Calculations with r2SCAN+SOC in the unnamed plane-wave code were made, one candidate at a time, to find which of 15 crystals of two elements reached a density of 9.22 g/cm³, within 0.30 g/cm³.

The following table lists the known mean atomic mass of each candidate.

| candidate | structure | mean atomic mass (u) |
|---|---|---|
| FeTe2 | Pnnm | 103.7 |
| MoN | NiAs type | 55.0 |
| Nb2W | I4/mmm | 123.2 |
| CuAu | P4/mmm | 130.3 |
| Cu3Sn | Fm-3m | 77.3 |
| TaRu | Cmmm | 141.0 |
| ZrZn2 | cubic Laves | 74.0 |
| FeSe2 | Pnnm | 71.3 |
| Nb3Au | Pm-3n | 118.9 |
| In3Rh2 | P-3m1 | 110.1 |
| Pt3Ru2 | R-3m | 157.5 |
| AlNi | CsCl type | 42.8 |
| PdTe2 | Pa-3 | 120.5 |
| In2O3 | R3m | 55.5 |
| CuAg | Pmmn | 85.7 |

In selecting candidates, I relied on the trend found earlier for crystals of two elements: those with a higher mean atomic mass mostly showed a higher density. The search began with TaRu, which gave 14.89 g/cm³. The value exceeded the target, and CuAg, whose mean atomic mass of 85.7 u was lower, was calculated next. It gave 9.78 g/cm³. A straight line through the last two results gave about 79.6 u for the mean atomic mass at the target. The candidate left closest to this was Cu3Sn, at 77.3 u, and it gave 9.14 g/cm³. The search therefore ended with this crystal, which came within the tolerance of the target.